This search covers 8 crystals that contain nitrogen. The target is a density of states near the Fermi level of 0.14 states/eV per atom, within 0.02 states/eV per atom, calculated with r2SCAN+D3(BJ) in the unnamed plane-wave code for one candidate at a time. Before these calculations, the structures were relaxed with PBEsol, which is not the method used here. Known values of the mean atomic mass for the candidates are as follows.

| candidate | structure | mean atomic mass (u) |
|---|---|---|
| VNF | Cmmm | 27.98 |
| TaNbCN | P3m1 | 74.97 |
| Al3PN2 | P3m1 | 23.32 |
| Al3SbN2 | P3m1 | 38.45 |
| Al3AsN2 | P3m1 | 30.65 |
| ZrTi3N4 | C2/m | 36.36 |
| TaRuCN | P3m1 | 77.01 |
| SrCu2N2 | P2/m | 48.55 |

For crystals that contain nitrogen, previous results indicate that the density of states near the Fermi level is mostly higher where the mean atomic mass is higher. Candidates are chosen accordingly. The first candidate is Al3PN2, whose density of states near the Fermi level comes out as 0.10 states/eV per atom. The result falls short of the target, so the search turns to a higher mean atomic mass. With VNF, whose mean atomic mass is 27.98 u, the value is 0.13 states/eV per atom. This matches the target of 0.14 states/eV per atom within the tolerance, so the search is complete.